**Locating the uniaxial strain along z at which TiB2 (P6/mmm) reaches a target volume per atom**

Target: a volume per atom of 8.22 Å³ for TiB2 (P6/mmm), within 0.02 Å³. Variable: uniaxial strain along z. Method: PBEsol in the unnamed plane-wave code. Runs are available only at -3.48, -1.77, 0 and +1.37 %.

Run 1 at 0 % yields 8.37 Å³. The last result was too high. Given that stretching a crystal usually gives it more volume, -1.77 % is chosen next. It yields 8.22 Å³. This meets the target of 8.22 Å³ within tolerance, so no further runs are needed.